Target: a mean nearest-neighbour distance of 2.755 Å, give or take 0.030 Å. Candidates: 12 crystals of three elements. Method: PET-OMat-S in UPET 0.3.1, one crystal per run.

The mean atomic mass is known for all candidates. Here it is:

| candidate | structure | mean atomic mass (u) |
|---|---|---|
| ZnNiS4 | P2_1/c | 42.1 |
| Zr2FeAu3 | R-3m | 138.2 |
| VBiSe4 | Cm | 96.0 |
| Hf5CuSn3 | P6_3/mcm | 145.8 |
| ZrSeS | Imma | 67.4 |
| TaNbC2 | C2/m | 74.5 |
| SrSc2Si2 | P4mm | 46.7 |
| Zr2HfIn | Heusler | 118.9 |
| NdSmZn2 | Heusler | 106.3 |
| Mg2CuGe | F-43m | 46.2 |
| Pb6Se5S | C2/m | 139.2 |
| CrAgSe2 | R-3m | 79.5 |

In earlier results for crystals of three elements, mean atomic mass and mean nearest-neighbour distance mostly rise together: a higher mean atomic mass, a larger mean nearest-neighbour distance. That tells us where to look.

First candidate: Pb6Se5S. Its mean nearest-neighbour distance comes out at 3.059 Å.

Since that is too high, we pick a crystal with a lower mean atomic mass, namely NdSmZn2 at 106.3 u. It gives 3.170 Å.

NdSmZn2 went the wrong way, against the rule of thumb. The mean atomic mass does not decide everything. We continue. Since that is too high, we pick a crystal with a lower mean atomic mass, namely SrSc2Si2 at 46.7 u. It gives 2.743 Å.

That fits, so the search stops with this crystal after three runs.